The task is to find, among 8 crystals of space group P-4m2, one with a bulk modulus of 58.27 GPa ± 0.70 GPa. Candidates are calculated one by one with SevenNet-0+D3(BJ) in SevenNet 0.13.0. Earlier calculations give the mean nearest-neighbour distance for each candidate. They are listed below.

```
candidate,mean nearest-neighbour distance (Å)
In2BiSb,2.8635
Al2SbAs,2.5156
MgMnS2,2.4010
Ga4BiSb3,2.6649
In4BiSb3,2.8470
MgMnSe2,2.5364
Ba2Sr4SnPbO2,2.8309
Al4BiSb3,2.6751
```

Earlier results for crystals of space group P-4m2 show that a larger mean nearest-neighbour distance mostly goes with a lower bulk modulus. This guides the choice among the candidates.

1. The first calculation, for Al4BiSb3, gives 52.81 GPa.
2. That is too low. The next candidate has a smaller mean nearest-neighbour distance. It is MgMnSe2, at 2.5364 Å, and it gives 45.89 GPa.
3. MgMnSe2 moved the result the wrong way despite its mean nearest-neighbour distance. The mean nearest-neighbour distance does not decide everything. The search continues. A smaller mean nearest-neighbour distance should raise the result, so MgMnS2 (2.4010 Å) is calculated next, giving 58.62 GPa.

This crystal is the one sought. No further candidates need checking.